## Biaxial strain in the (0001) plane as a control parameter for the volume per atom of Sc6InN7 (R-3m)

The question addressed here is the biaxial strain in the (0001) plane needed for the volume per atom of Sc6InN7 (R-3m) to reach 11.23 Å³ within 0.03 Å³. It is answered by PBEsol calculations run in VASP 6.6.1. Calculations are available only at -2, -1, 0, +1 and +2 %.

At 0 %, the starting point, the value is 11.39 Å³. So far the value is too high. It is known that stretching a crystal usually gives it more volume. The next run accordingly used -2 % and obtained 11.05 Å³.

A straight line through the last two runs reaches the target at about -0.9 %. The nearest available setting is -1 %, which gives 11.22 Å³. This satisfies the tolerance around the target 11.23 Å³, and the search concludes after three runs.